A crystal with the wanted net spin moment per atom among crystals of space group P-62m

Goal: find a crystal among 9 crystals of space group P-62m with a net spin moment per atom of 0.23 μB ± 0.05 μB. Each candidate gets its own LDA run in CP2K. The geometries used here were relaxed with PBEsol first. Here is the density of states near the Fermi level for each candidate, taken from earlier calculations.

| candidate | DOS within 0.2 eV of the Fermi level (states/eV per atom) |
|---|---|
| Fe6Ge2C | 0.7 |
| Fe6Ge2B | 0.5 |
| V3Sb2Se3 | 0.8 |
| V3P2Se3 | 0.9 |
| MnNiP | 0.6 |
| GaFe6Ge2 | 0.8 |
| Ti3Co3SiGe2 | 0.9 |
| TiTlNi | 0.9 |
| AlFe6Ge2 | 0.8 |

Past results on crystals of space group P-62m point one way. A higher density of states near the Fermi level usually comes with a smaller net spin moment per atom, and that helps decide what to try.

1. The first run is for GaFe6Ge2: 1.42 μB.
2. That's too high, so next is a crystal with a higher density of states near the Fermi level: V3P2Se3, at 0.9 states/eV per atom. It gives 0.26 μB.

This crystal fits the target of 0.23 μB. The search ends here.